For RbKNb2O6 (P4/mmm), we are looking for the strain along [001] under uniaxial stress that gives a mean nearest-neighbour distance of 2.1699 Å within 0.0004 Å. Each run is a PBEsol calculation in the unnamed plane-wave code. The available settings are -1.6, -0.8, 0, +0.8 and +1.6 %, and nothing in between can be run.

The first run, at 0 %, gives 2.1680 Å. Our current value is too low, and stretching a crystal usually moves its atoms apart. That tells us which side to search, so the next setting was +0.8 %, giving 2.1702 Å. That is within the tolerance, so the search ends here after two runs. For exactly 2.1699 Å, interpolation between the runs gives a setting of about +0.691 %.